# Finding the pressure that sets the lattice parameter a of PdIrGe (P6_3/mmc)

For PdIrGe (P6_3/mmc), the pressure is changed until the lattice parameter a is 4.209 Å, within 0.004 Å. All runs are done with PBEsol in VASP. Only the values 0, 4, 8 and 16 GPa can be sampled in the calculations.

The search begins at 0 GPa, which gives 4.230 Å.

The value so far is too high. We know that pressure usually shortens the lattice parameters. The next run therefore used 8 GPa. It gave 4.190 Å.

A linear estimate from the last two runs puts the target near 4.2 GPa. The closest setting is 4 GPa. It gives 4.209 Å.

This is within the tolerance of the target. The search ends here.